What thickness of a film with (110) faces brings the band gap of HfSiO4 (I4_1/amd) to 4.72 eV? We accept anything within 0.03 eV and find it with revPBE calculations in SIESTA 5.4.2. The crystal structures were relaxed beforehand with PBEsol, and these calculations start from those structures. The list of possible settings is short: 4.7, 7, 9.3 and 11.6 Å. Nothing outside that list can be run.

A first run at 7 Å gives 4.41 eV. Too low so far, and one run doesn't tell us the direction. We try 11.6 Å next and get 4.71 eV. This result is close enough to the target of 4.72 eV, which ends the search.